# Screening crystals of space group P4/nmm for a target formation energy

This brief searches 12 crystals of space group P4/nmm for a formation energy of -0.83 eV/atom within 0.09 eV/atom. Candidates are calculated one by one with PBE+U in VASP 6.6.1. Known values of mean atomic mass for all candidates are as follows.

| candidate | mean atomic mass (u) |
|---|---|
| EuNi10P2 | 61.60 |
| LiFePd2O4 | 42.45 |
| Na2MnSiO5 | 23.22 |
| CsKCo2F8 | 36.82 |
| LiCo2BiO4 | 49.72 |
| EuPt2As2 | 138.39 |
| VAg2GeO5 | 46.59 |
| Mn2AgBiO4 | 61.34 |
| EuZn2Sn2 | 104.03 |
| MnTl2SiO5 | 63.53 |
| EuCdAu2Ge | 146.19 |
| YVAgO4 | 44.53 |

Among crystals of space group P4/nmm, a higher mean atomic mass has mostly gone with a higher formation energy in earlier results. The choice follows this.

First comes YVAgO4. Its formation energy is -2.52 eV/atom. The last result is too low, so a crystal with a higher mean atomic mass comes next: EuPt2As2, at 138.39 u. It gives -0.77 eV/atom. That matches the target of -0.83 eV/atom within the tolerance, so this is the crystal looked for, found after two runs.